The question is at which pressure the mean nearest-neighbour distance of TaC (rock salt) reaches 2.2272 Å, within 0.0020 Å. I answered it with r2SCAN calculations in the unnamed plane-wave code. For this I'm restricted to runs at 0, 5, 10 and 15 GPa.

At 0 GPa the first calculation gives 2.2312 Å.

So far the value is too high. We know that pressure usually brings the atoms closer together, so the next setting I tried was 10 GPa. It gave 2.2106 Å.

The target lies between the results at 0 GPa and 10 GPa, so I tried 5 GPa, which is in between. It gives 2.2206 Å.

The target of 2.2272 Å lies between the results for 0 GPa and 5 GPa, which are neighbouring settings, but neither result is within the tolerance. The closer one is 0 GPa, with 2.2312 Å. A straight line between the two results reaches the target at about 1.9 GPa.